This entry records a search for the biaxial strain in the (100) plane that brings the mean nearest-neighbour distance of Zr4HfTiN6 (Cm) to 2.17 Å, with a tolerance of 0.01 Å. Each run uses PBE in the unnamed plane-wave code. Calculations are available only at -3.6, -2.4, -1.2 and 0 %.

At 0 %, the first calculation gives 2.25 Å. At this stage the result is too high. It is known that stretching a crystal usually moves its atoms apart, so the search moved to -1.2 %, which gave 2.23 Å.

Still short of the target, though in the right direction. Going further, to -3.6 %, gives 2.17 Å. That is close enough to the target of 2.17 Å, and the search stops after three runs.

The runs discussed, in the order in which they were done:

| strain (%) | mean nearest-neighbour distance (Å) |
|---|---|
| 0 | 2.25 |
| -1.2 | 2.23 |
| -3.6 | 2.17 |